**Screening crystals of space group P3m1 for a target effective hole mass**

Which of these 14 crystals of space group P3m1 comes to an effective hole mass of 0.28 mₑ within 0.02 mₑ? Candidates are taken one at a time, with PBE calculations in GPAW 26.7.0. Earlier calculations give the following values of band gap for the candidates.

| candidate | band gap (eV) |
|---|---|
| Na3Li3As2 | 0.7 |
| ZnHgPbTe3 | 0.6 |
| Mg6Te2SeS3 | 1.4 |
| TiSi3C4 | 1.0 |
| ScAlP2 | 1.7 |
| ZnHgS2 | 0.4 |
| Zn6Se5S | 1.2 |
| MgZn2Se3 | 1.4 |
| ScCuS2 | 0.9 |
| ZrHfTiO6 | 1.9 |
| ZnPb2Te2S | 1.0 |
| Zn6Hg2SeS7 | 0.8 |
| SrAlGeH | 0.7 |
| B2PN | 0.4 |

As a guide: in earlier results for crystals of space group P3m1, a larger band gap usually came with a larger effective hole mass. A first run on ZrHfTiO6 returns an effective hole mass of 0.71 mₑ. Since that is too high, Mg6Te2SeS3 is run next for its smaller band gap (1.4 eV). It gives 0.50 mₑ. On a straight line through the last two results, the target would lie at a band gap of roughly 0.9 eV. Among the remaining candidates ScCuS2 comes closest, with 0.9 eV. It gives 0.51 mₑ. The rule of thumb fails for ScCuS2, whose result is further off than before. So more than band gap is at work here. Carrying on. As the result is above the target, the next candidate should have a smaller band gap. Na3Li3As2, at 0.7 eV, comes out at 0.29 mₑ. That matches the target of 0.28 mₑ. Search closed after four runs.